Locating a target value of formation energy among crystals of space group F-43m

This section describes a search among 13 crystals of space group F-43m for a formation energy of −0.4025 eV/atom (tolerance 0.1000 eV/atom). Candidates were calculated sequentially with SevenNet-l3i5 in SevenNet. For reference, the values of mean nearest-neighbour distance obtained in earlier calculations are summarised below for all candidates.

\begin{tabular}{lr}
\hline
candidate & mean nearest-neighbour distance (Å) \\
\hline
HfSiO4 & 1.6845 \\
KLiTaNbO6 & 2.1662 \\
CaLiAlAu & 2.9110 \\
BaSrHfSnO6 & 2.2503 \\
BaSrZrSnO6 & 2.2592 \\
BaSrTiSnO6 & 2.1742 \\
Na2InPb & 3.3218 \\
GdCdHgPt & 3.0656 \\
NbMnGaCo & 2.5943 \\
ZrSiO4 & 1.6909 \\
GaNiCuAg & 2.6120 \\
MgIn4CdO8 & 2.1594 \\
AlNiWMo & 2.6531 \\
\hline
\end{tabular}

For crystals of space group F-43m, earlier calculations indicate that the formation energy is mostly higher where the mean nearest-neighbour distance is larger. This relation informed the order in which candidates were examined. The calculation for BaSrTiSnO6, the first candidate, gives −2.6508 eV/atom. Being below the target, this result points to a larger mean nearest-neighbour distance. CaLiAlAu, with 2.9110 Å, was therefore calculated next and gives −0.4356 eV/atom. This crystal is therefore the one sought, and the search ends here.